Tuning the strain normal to the plane of LiI (rock salt) through the biaxial strain in the (001) plane

At which biaxial strain in the (001) plane does the strain normal to the plane of LiI (rock salt) come to −0.67 %, within 0.09 %? Calculations with PBE+D3 in CP2K 2026.2 answer this. The data set covers -1.5, -0.75, +0.75 and +1.5 % and no intermediate settings.

First, at +1.5 %: −0.91 %.

It is known that a crystal that is stretched in a plane usually gets thinner across it. With the current value too low, the next setting is +0.75 %, and it gives −0.46 %.

Although the target of −0.67 % lies between the results for +0.75 % and +1.5 %, no available setting reaches it within the tolerance. These two settings are neighbours. The closest result belongs to +0.75 %, at −0.46 %, and interpolating linearly gives about +1.10 % for the target.